The question for CrI3 (single layer) is at which biaxial strain in its plane its electron affinity reaches 4.17 eV, within 0.01 eV. We answer it with PBE calculations in SIESTA 5.4.2. These calculations start from structures relaxed with PBEsol, not with the method used for the properties themselves. It is worth keeping in mind that the runs are limited to a fixed set of settings, namely 0, +0.75, +1.5 and +3 %.

A first calculation at +1.5 % yields 4.21 eV. Too high, then. To learn which way to go, a second run is made at +0.75 %, and it gives 4.19 eV. Drawing a straight line through the last two results, we expect the target near 0.00 %. We run the closest available setting, 0 %, and obtain 4.17 eV. This is within the tolerance of the target, so the search ends here.